Which of 11 crystals with the cubic perovskite structure that contain oxygen has a lattice parameter a of 3.95 Å, within 0.01 Å? Candidates are calculated one by one with LDA in VASP. The table lists the known mean atomic mass of each candidate.

```
candidate  mean atomic mass (u)
SrTiO3                       37
CaTiO3                       27
NaMoO3                       33
SrHfO3                       63
SrZrO3                       45
PbZrO3                       69
BaTiO3                       47
LiTeO3                       37
KNbO3                        36
BaMoO3                       56
RbTeO3                       52
```

Earlier results on crystals with the cubic perovskite structure that contain oxygen show a trend: where mean atomic mass is higher, lattice parameter a is mostly larger. Candidates are chosen with this in mind.

The first crystal calculated is NaMoO3, with a lattice parameter a of 3.83 Å. This lies below the target. A crystal with a higher mean atomic mass is tried next: BaTiO3, at 47 u. The result is 3.95 Å. Target met. This crystal ends the search after two runs.